Calculations with PBEsol in VASP determine at which pressure the density of TiO2 (I4_1/amd) reaches 3.994 g/cm³ within 0.005 g/cm³. Runs exist for 0, 1.5, 3 and 4.5 GPa and for no other setting.

We start at 0 GPa, which gives 3.896 g/cm³. As pressure raises the density and the result so far is too low, the search moves to 1.5 GPa, giving 3.928 g/cm³.

From a straight line through the last two results, the target lies at about 4.6 GPa. We run at 4.5 GPa, the nearest setting available, and obtain 3.992 g/cm³. This lies within tolerance, so the search stops after three runs.